# Finding the share of Cu replaced by V that gives Cu (fcc) a target lattice parameter a

I wanted to find the share of Cu replaced by V at which the lattice parameter a of Cu (fcc) reaches 3.6403 Å, within 0.0020 Å, using MACE-MPA-0 calculations in MACE. I can only run calculations at the following settings: 0, 3.7, 6.25 and 12.5 %.

At 3.7 %, the first result was 3.6515 Å. The value is above the target. To find the direction, I tried 0 %, which gave 3.6399 Å.

The result lies within the tolerance of the target, so no further runs are needed. By interpolation between the runs, the value would equal 3.6403 Å at about 0.13 %.